**Tuning Ba3Al2Si2 (Immm) to a chosen work function by varying the thickness of a film with (100) faces**

This search asks which thickness of a film with (100) faces gives Ba3Al2Si2 (Immm) a work function of 2.78 eV, within 0.03 eV. The calculations are done with r2SCAN+rVV10 in VASP. We took structures that had already been relaxed with PBEsol. Runs can be done at 4.3, 6.4, 8.5 and 10.6 Å, but not at any setting in between or beyond.

Our starting point is 10.6 Å, which gives 3.06 eV. The value from the first run, taken at one end of the settings, is too high. Settings on one side are all that is left to try. Next comes 8.5 Å, giving 2.78 eV. That meets the target of 2.78 eV. The search is complete after two runs.